**Tuning the mean nearest-neighbour distance of BaSrTi2O6 (P4/mmm) through the strain along [001] under uniaxial stress**

For BaSrTi2O6 (P4/mmm), the strain along [001] under uniaxial stress is varied until the mean nearest-neighbour distance reaches 2.153 Å within 0.001 Å, with each run calculated by PBE in VASP. The choice is limited to -1.5, -0.75, 0, +0.75 and +1.5 %, because runs were possible only at these settings.

A first run at -0.75 % results in 2.140 Å. Up to this point the value was too low. It is known that stretching a crystal usually moves its atoms apart, so the search moved to 0 % and obtained 2.144 Å. A linear estimate from the last two runs puts the target at about +1.69 %, so the next run is at +1.5 %, the nearest setting available. It gives 2.153 Å. The difference from the target is within the tolerance, and the search was complete after three runs.